We determine the strain along [001] under uniaxial stress at which GeO2 (rutile) attains a minimum optical phonon frequency of 142.85 cm⁻¹ to within 0.60 cm⁻¹, using PBEsol in VASP. Only the settings -3.6, -2.4, -1.2 and 0 % are admissible for the calculations.

Starting from -3.6 %, the calculation gives 138.64 cm⁻¹. The first run used a setting at one end of the available range and gave a value below the target, so only settings on one side remain. The next run, at -1.2 %, gives 146.94 cm⁻¹. A linear estimate from the last two points places the target near -2.4 %. We run the closest setting, -2.4 %, and obtain 142.69 cm⁻¹. This value falls inside the tolerance, which concludes the search.